Matching a required volume per atom within a set of crystals of space group F-43m that contain oxygen

This entry documents a search among 10 crystals of space group F-43m that contain oxygen for a volume per atom of 12.752 Å³ (tolerance 0.090 Å³), evaluating candidates individually with TPSS in VASP 6.6.1.

Listed below is the mean atomic mass of each candidate, which is known beforehand.

| candidate | mean atomic mass (u) |
|---|---|
| BaCaZrTiO6 | 41.2 |
| BaSrHfSnO6 | 61.8 |
| SrCaZrTiO6 | 36.3 |
| BaSrHfTiO6 | 54.7 |
| CaZrTiPbO6 | 48.2 |
| KNbCdWO6 | 52.4 |
| LaTiAlSnO6 | 42.8 |
| ZnAl4CdO8 | 29.6 |
| ZnGa4CdO8 | 41.8 |
| KCaNbWO6 | 45.2 |

The search draws on a tendency seen in earlier results for crystals of space group F-43m that contain oxygen, where those with a higher mean atomic mass mostly also have a larger volume per atom.

1. The search starts with BaSrHfTiO6, which gives 13.364 Å³.
2. As the result exceeds the target, the next candidate should have a lower mean atomic mass. CaZrTiPbO6, with 48.2 u, yields 13.044 Å³.
3. To bring the result down, a crystal with a lower mean atomic mass is chosen, namely KCaNbWO6 at 45.2 u, and it yields 12.823 Å³.

This crystal is the one that was sought, and the search ends here.